## A worked search: maximum atomic spin moment across crystals of space group I-42m that contain sulfur

The task is to find which of 9 crystals of space group I-42m that contain sulfur has a maximum atomic spin moment of 3.88 μB, within 0.09 μB. We shall calculate the maximum atomic spin moment with PBEsol in VASP, taking one candidate after another.

The table below lists the density of states near the Fermi level of each candidate, taken from earlier calculations.

```
candidate,DOS within 0.2 eV of the Fermi level (states/eV per atom)
FeCu2SnS4,0.4
MnCu2SnS4,0.1
MnAu2GeS4,0.1
CoCu2GeS4,0.5
MnCu2PbS4,0.3
MnCu2PtS4,0.6
CoCu2SnS4,0.5
FeCu2GeS4,0.3
MnAu2SnS4,0.2
```

Earlier results for crystals of space group I-42m that contain sulfur show that those with a higher density of states near the Fermi level mostly have a smaller maximum atomic spin moment. We use this to guide our choice. First, MnCu2PtS4: the calculation gives 2.02 μB. Since the value is too low, we look for a lower density of states near the Fermi level. MnAu2SnS4 has 0.2 states/eV per atom, and its result is 3.91 μB. That falls within the tolerance, so the search among the crystals is complete.